# Adjusting pressure to set the band gap of NaI (rock salt)

The aim is to find the pressure at which the band gap of NaI (rock salt) equals 3.18 eV to within 0.07 eV. Calculations were performed with PBEsol in the unnamed plane-wave code. The computed settings are restricted to -2, -1, 0, 0.3, 0.7, 1.5, 3, 5, 7.5 and 10 GPa.

The search starts at 0 GPa, with a result of 3.60 eV.

As the value is above the target and its dependence on the setting is not yet known, a further run was made at -2 GPa, yielding 3.19 eV.

The deviation from the target of 3.18 eV is within the tolerance, and the search ends after two runs.